The aim here is to find the biaxial strain in the (110) plane that gives SiO2 (rutile) a band gap of 4.346 eV, within 0.070 eV. All runs use PBEsol, in VASP. Runs are available only at 0, +1.5, +3 and +4.5 %.

The first setting is 0 %. It gives 5.318 eV.

Too high a result at the end of the range leaves only one direction open. The first run gave such a result. The next run therefore uses +3 %. It yields 4.365 eV.

The result is close enough to the target. The search took two runs.